Calculations with PBE, carried out in VASP 6.6.1, are used to find the pressure that brings the mean nearest-neighbour distance of Mg2TiSiO6 (R3) to 1.8484 Å, within 0.0010 Å. Calculations are available only at the following settings: 0, 3, 6 and 9 GPa.

Starting at 0 GPa yields 1.8719 Å. So far the result is too high, and pressure usually brings the atoms closer together. The search therefore moves to 6 GPa, which gives 1.8556 Å. Drawing a straight line through the two latest results puts the target near 8.7 GPa. At 9 GPa, the nearest setting, the result is 1.8481 Å. Here the result is close enough to 1.8484 Å to fall within the tolerance, which ends the search.